Goal: among 8 crystals of space group Pmmm that contain nitrogen, find one whose minimum direct gap is 0.8 eV, allowing 0.1 eV either way. We run PBEsol in VASP for one candidate at a time.

The table below lists the mean nearest-neighbour distance for each candidate, as found in earlier calculations.

```
candidate	mean nearest-neighbour distance (Å)
Sc3GaN4	2.1901
Y3ScAl2N6	2.2740
Y3Sc4InN8	2.3152
Sc3InN4	2.2382
Sc2AlInN4	2.1533
Sc3AlN4	2.1574
YScAl2N4	2.1768
YAl3N4	2.0732
```

To choose among the candidates, we lean on earlier results for crystals of space group Pmmm that contain nitrogen. In those, a larger mean nearest-neighbour distance mostly came with a smaller minimum direct gap.

First up is Sc3AlN4, with a minimum direct gap of 0.2 eV.

The result is below the target, so we move to a smaller mean nearest-neighbour distance and try YAl3N4, at 2.0732 Å. It gives 1.5 eV.

That is too high. The next candidate, Sc2AlInN4, has a larger mean nearest-neighbour distance (2.1533 Å) and gives 0.8 eV.

The result falls inside the tolerance, so this crystal is the one we were after.